Among 10 crystals of space group Pmm2, we look for one whose transverse speed of sound is 2.4 km/s, give or take 0.1 km/s, using SevenNet-0 in SevenNet to calculate one candidate after another. Earlier calculations give the volume per atom of each candidate, as listed below.

```
candidate   volume per atom (Å³)
WMoN2                     10.412
NiIrSi2                   12.795
PtRhMo2                   15.210
KLaTi2O6                  12.365
NbMoN2                    10.706
KLaHf2O6                  14.118
ZnCd2TeSeS                28.443
KLaZr2O6                  14.788
CaMgAsCl                  25.239
Ca2TiNbO6                 12.764
```

A pattern from earlier results for crystals of space group Pmm2 helps here: those whose volume per atom is larger mostly have a transverse speed of sound that is lower.

First up is ZnCd2TeSeS, which gives 1.6 km/s. That is too low, so the next candidate should have a smaller volume per atom: CaMgAsCl, at 25.239 Å³. It gives 2.3 km/s. That matches the target of 2.4 km/s within the tolerance, so the search ends with this crystal.